Target: minimum direct gap of TiGeO4 (Cmmm) at 2.76 eV ± 0.01 eV. Variable: biaxial strain in the (010) plane. Method HSEsol, program VASP 6.6.1. Crystal structures were relaxed with PBEsol before these calculations. Runs are available only at -0.5, 0, +0.5 and +1 %.

The first calculation, at 0 %, gives 2.79 eV. Above target, direction unknown from one point. Second run at +1 % gives 2.73 eV. Estimate by straight line: +0.50 %. Next run at +0.5 %: 2.76 eV. That meets the tolerance. No further runs needed.